### Tuning the lattice parameter c of Si4Ge5Sn2C (Cm) by pressure

The question here is which pressure gives Si4Ge5Sn2C (Cm) a lattice parameter c of 6.80 Å, within 0.01 Å. We calculate the lattice parameter c with PET-MAD-S 1.6, using UPET 0.3.1. The calculations are possible at 0, 2, 4 and 6 GPa and at no other setting.

We begin with a run at 6 GPa, which gives 6.71 Å. So far the result is too low. We know that pressure usually shortens the lattice parameters. This points to 4 GPa, which yields 6.75 Å. The last two runs suggest, by a straight line, that the target lies at about 1.5 GPa. We therefore run at 2 GPa, the closest available choice, and get 6.80 Å. Since the value is within the tolerance, the search ends.